## Al3Ga2InN6 (Cm): finding the pressure that gives the wanted minimum direct gap

I wanted the pressure at which Al3Ga2InN6 (Cm) has a minimum direct gap of 2.57 eV, to within 0.02 eV. To find it, I ran r2SCAN in GPAW. The crystal structures were relaxed with PBE before these calculations. Runs are possible at 0, 4, 8 and 16 GPa and at no other settings.

At 0 GPa the result is 2.43 eV.

Since the starting setting was already an extreme one and the result was too low, I could only move in one direction. The next run, with 8 GPa, gives 2.67 eV.

By a straight line through the two latest results the target lies at about 4.7 GPa. At 4 GPa, the closest available, I get 2.56 eV.

The target of 2.57 eV is met within the tolerance, and the search stops.